The biaxial strain in the (001) plane required for the minimum direct gap of MgF2 (rutile) to reach 9.24 eV, within a tolerance of 0.01 eV, is located by a series of HSE06@PBE runs in GPAW. The crystal structures had been relaxed beforehand with PBE. The search was confined to the discrete settings -2, -1, 0, +1 and +2 %.

The search is started at 0 %, where 9.11 eV is obtained. A value below the target is obtained, so a second point is required to establish the trend. At −2 %, 9.23 eV results. The target of 9.24 eV is thus met within the tolerance, and no further runs were required.